Among 8 crystals that contain tin, I'm looking for one whose band gap comes to 3.7 eV, within 0.1 eV. Method: HSE06@PBE in GPAW, one candidate per run. These runs start from structures that r2SCAN had already relaxed.

Here is the known mean atomic mass for every candidate:

| candidate | structure | mean atomic mass (u) |
|---|---|---|
| La3AgSnS7 | P6_3 | 72.31 |
| SiGe2SnO8 | Pmmm | 35.00 |
| BaSnO3 | cubic perovskite | 60.81 |
| CdGe2SnO7 | C2 | 44.40 |
| Tl2SnPbF6 | P4/mmm | 84.87 |
| Cs2Sn2BrCl5 | I4/mmm | 76.04 |
| NaLaSn2O6 | P4/mmm | 49.53 |
| Si3SnO8 | P3m1 | 27.58 |

Earlier results for crystals that contain tin show that those with a higher mean atomic mass mostly have a smaller band gap. That guides which candidate to try.

Starting with Tl2SnPbF6, the calculated band gap is 1.5 eV.

Too low. Going to a lower mean atomic mass, I picked CdGe2SnO7 (44.40 u), which gives 3.6 eV.

That is the one. Finished after two runs.